Which of 10 crystals of space group P2_1/m reaches a mean nearest-neighbour distance of 2.458 Å, within 0.030 Å? To answer this, the mean nearest-neighbour distance is computed with r2SCAN+rVV10 in the unnamed code for one candidate at a time.

Each candidate's mean atomic mass is already known and serves as a guide. The values are listed below.

| candidate | mean atomic mass (u) |
|---|---|
| TiS3 | 36.01 |
| WMoO6 | 46.97 |
| ZrSe3 | 82.03 |
| Ni2SiGe | 54.53 |
| GeSnTe | 106.31 |
| NiPdSiGe | 66.46 |
| MgSnO2 | 43.75 |
| CdSnO2 | 65.78 |
| SrSeO3 | 42.92 |
| ZnSnO2 | 54.02 |

Earlier results for crystals of space group P2_1/m indicate that a higher mean atomic mass mostly goes with a larger mean nearest-neighbour distance, and the workflow uses this to choose among the candidates.

1. Beginning with CdSnO2, the workflow obtains a mean nearest-neighbour distance of 2.109 Å.
2. With the last result too low, GeSnTe is chosen next for its higher mean atomic mass of 106.31 u. Its calculation gives 2.661 Å.
3. With the last result too high, ZrSe3 is chosen next for its lower mean atomic mass of 82.03 u. Its calculation gives 2.541 Å.
4. The linear estimate from the last two results is a mean atomic mass of about 65.24 u. Among those left, NiPdSiGe lies closest (66.46 u) and gives 2.359 Å.

The search ends here without a match. Taken together, the results so far and the rule that guided the search place the wanted crystal at a mean atomic mass between 66.46 u and 82.03 u, yet none of the untried candidates falls in that range. The closest result came from ZrSe3, at 2.541 Å.